**A target minimum optical phonon frequency among crystals of space group R3m**

Which of 11 crystals of space group R3m has a minimum optical phonon frequency of 69.9 cm⁻¹, within 2.0 cm⁻¹? To find out, we run MACE-MPA-0 calculations in MACE, one candidate per run. Earlier calculations have the mean nearest-neighbour distance for all the candidates, listed below.

```
candidate,mean nearest-neighbour distance (Å)
Hf4TeS7,2.58
Ga7As3PN3,2.16
Si2C3,1.74
Mg2ZnBeTe4,2.64
HfTiWC,2.34
Si4SnC5,1.92
YSc2Al2As5,2.70
In2BiSb,2.88
Co3PtRh,2.53
GaAlAs2,2.48
KNbS3,2.53
```

Earlier results for crystals of space group R3m show that those with a larger mean nearest-neighbour distance mostly have a lower minimum optical phonon frequency, so we use that to choose. The search opens with Co3PtRh, with a minimum optical phonon frequency of 56.0 cm⁻¹. This undershoots. The search turns to HfTiWC, whose mean nearest-neighbour distance is smaller at 2.34 Å. The result is 92.7 cm⁻¹. From a straight line through the last two results, we'd want a mean nearest-neighbour distance around 2.46 Å. That points to GaAlAs2 (2.48 Å), with a result of 70.6 cm⁻¹. So this is the crystal we were looking for.